We look for a crystal with a Debye temperature of 343.7 K within 6.0 K among 13 crystals that contain iridium. Each candidate gets its own SevenNet-0 calculation in SevenNet 0.13.0. The table below lists the volume per atom for each candidate, taken from earlier calculations.

| candidate | structure | volume per atom (Å³) |
|---|---|---|
| Al2RhIr | P4/mmm | 13.7 |
| HfVIr6 | Fm-3m | 14.9 |
| NiPtIrRu | Pmmm | 13.8 |
| Al8NiCuIr2 | C222 | 15.4 |
| Co5Ir3 | Fmm2 | 12.2 |
| TaVIr2O8 | Cmm2 | 11.2 |
| Co3IrSi8 | Cmmm | 13.6 |
| Mn2NiIr | C2/m | 11.6 |
| Ni3Ir | Pmm2 | 11.9 |
| Ni3IrSi8 | Cmmm | 13.9 |
| Ni3Ir | R-3m | 12.1 |
| AlCuIr | P3m1 | 13.5 |
| PtIrSi2 | Pmn2_1 | 15.0 |

Earlier results on crystals that contain iridium guide the search. In that group, crystals whose volume per atom is larger mostly have a lower Debye temperature.

We start with HfVIr6, which gives 267.9 K.

That is too low, so we take a crystal with a smaller volume per atom: AlCuIr, with 13.5 Å³. It gives 286.3 K.

The value lies below the target, so the next candidate has a smaller volume per atom: Co5Ir3 at 12.2 Å³, giving 274.5 K.

With Co5Ir3, the value moves the wrong way, which shows that the volume per atom is not the only factor. We keep searching. We need a smaller volume per atom and take TaVIr2O8, with 11.2 Å³. It returns 380.0 K.

Fitting a straight line to the last two results places the target at a volume per atom of about 11.5 Å³. Mn2NiIr, at 11.6 Å³, is the closest of those left, and its result is 350.3 K.

A linear estimate from the last two results suggests a volume per atom of roughly 11.7 Å³. The closest remaining candidate is Ni3Ir (Pmm2) (11.9 Å³), which yields 344.1 K.

With this the target 343.7 K is reached, and this crystal is our answer. The search uses six runs.